**Setting the maximum zone-centre phonon frequency without LO shift of Rb3Sb (P6_3/mmc) by varying the strain along [1-100] under uniaxial stress**

Which strain along [1-100] under uniaxial stress gives Rb3Sb (P6_3/mmc) a maximum zone-centre phonon frequency without LO shift of 89.7 cm⁻¹, within 0.4 cm⁻¹? We address this with MACE-MPA-0 calculations in MACE. Calculations are available only at -4.5, -3, -1.5 and 0 %.

The initial setting is 0 %. It yields 85.2 cm⁻¹. Starting from the end of the range gives a value that falls short of the target. All remaining settings lie on one side. The next choice is -1.5 %, giving 87.4 cm⁻¹. The last two runs define a straight line. This line meets the target at about -3.1 %. We use -3 %, the nearest available setting, and obtain 90.0 cm⁻¹. The target, 89.7 cm⁻¹, is thus met within the tolerance. In total the search took three runs.

All runs are listed below in the order in which they were made.

\begin{tabular}{lr}
\hline
strain (\%) & max. phonon at Γ, no LO shift (cm⁻¹) \\
\hline
0 & 85.2 \\
-1.5 & 87.4 \\
-3 & 90.0 \\
\hline
\end{tabular}